Dependence of the band gap of ZrO2 (P4_2/nmc) on strain along [001] under uniaxial stress

Calculations with PBE in Elk 10.4.9 are used to identify the strain along [001] under uniaxial stress that brings the band gap of ZrO2 (P4_2/nmc) to 3.96 eV, within 0.01 eV. Structural relaxation preceded these calculations and was performed with PBEsol. Calculations can be performed only at the following settings: -1, 0, +1 and +2 %.

At 0 %, the first run produces a value of 4.06 eV. The result lies above the target. Since one run alone does not show which way to go, a further calculation follows at −1 %. It yields 3.96 eV. With this result the target of 3.96 eV is met within the tolerance, and the search is complete.